**Which biaxial strain in the (001) plane gives ZrO2 (Pca2_1) the volume per atom we want?**

For ZrO2 (Pca2_1), the aim is a volume per atom of 11.73 Å³, within 0.01 Å³. The question is what biaxial strain in the (001) plane gets there, and CHGNet 0.3.0 calculations in the chgnet package answer it. The calculations can only be run at a fixed set of settings: -1.5, -1, -0.5 and 0 %.

At −1 %, the starting point, the result is 11.66 Å³. The result so far is too low, and physics points the way: stretching a crystal usually gives it more volume. Moving accordingly to −0.5 % gives 11.73 Å³. That meets the target within the tolerance, so no further runs are needed.